# Determination of the pressure that sets the lattice parameter c of Co6WMo (P-6m2)

Calculations with PBEsol in VASP determine which pressure brings the lattice parameter c of Co6WMo (P-6m2) to 4.004 Å, within 0.004 Å. For this search, runs are limited to 0, 2.5, 5 and 10 GPa.

The search starts at 0 GPa, which gives 4.035 Å. 5 GPa is chosen next because the value so far is too high and pressure usually shortens the lattice parameters. It gives 4.013 Å.

Still short of the target, so the setting is pushed further to 10 GPa. Result: 3.993 Å. Final state of the search: no setting within the tolerance. The results for the neighbouring settings 5 GPa and 10 GPa enclose 4.004 Å. Of the two, 5 GPa comes closest, at 4.013 Å. The straight-line estimate for reaching the target is about 7.3 GPa.